The task is to locate the biaxial strain in the (0001) plane for which the maximum zone-centre phonon frequency without LO shift of MgZnO2 (P3m1) equals 508 cm⁻¹, with a tolerance of 1 cm⁻¹. All runs use PBE in VASP. Calculations are available only at 0, +0.5, +1 and +1.5 %, so the question can be answered only for these settings.

The first run, at 0 %, gives 516 cm⁻¹. Because the opening run at the extreme end of the range already produced a value above the target, the search could move in one direction only. At +0.5 % the result was 512 cm⁻¹.

A linear estimate based on the last two results gives about +1.00 %. At +1 %, the nearest available setting, the value is 508 cm⁻¹. That value is acceptable, and the search is complete.